**Finding a target effective hole mass among crystals that contain caesium**

The task here is to find, among 13 crystals that contain caesium, a crystal whose effective hole mass is 1.639 mₑ within 0.070 mₑ. Each candidate is calculated in turn with PBEsol in GPAW.

Earlier calculations provide the minimum direct gap of every candidate. These values are collected in the following table.

| candidate | structure | minimum direct gap (eV) |
|---|---|---|
| Cs2SnPbBr3Cl3 | Pmmm | 0.8 |
| Cs2LiInCl6 | R-3m | 3.4 |
| CsMgCl3 | R-3m | 5.1 |
| Cs3Bi | Fm-3m | 0.9 |
| Cs4MgAs2Cl12 | R-3m | 3.1 |
| Cs2Sn2BrCl5 | Cmmm | 0.4 |
| Cs2CdSnBr2Cl4 | I4/mmm | 2.2 |
| CsScCl4 | R-3m | 3.0 |
| CsLuS2 | R-3m | 2.6 |
| Cs5RbF6 | P-3m1 | 5.7 |
| Cs2Mg2SbP | P4mm | 1.0 |
| CsAuI3 | I4/mmm | 0.4 |
| Cs2SnI3Cl3 | R3m | 0.8 |

Earlier results for crystals that contain caesium show that those with a larger minimum direct gap mostly have a larger effective hole mass. We use this to guide the choice among the candidates.

The search opens with CsAuI3, which gives 0.126 mₑ.

The result lies below the target, and we therefore turn to a crystal with a larger minimum direct gap: Cs2LiInCl6, whose minimum direct gap is 3.4 eV. It gives 1.560 mₑ.

Since the value is too low, we choose CsMgCl3, which has a larger minimum direct gap of 5.1 eV. The calculation yields 1.608 mₑ.

This is close enough to the target of 1.639 mₑ, so this is the crystal we set out to find.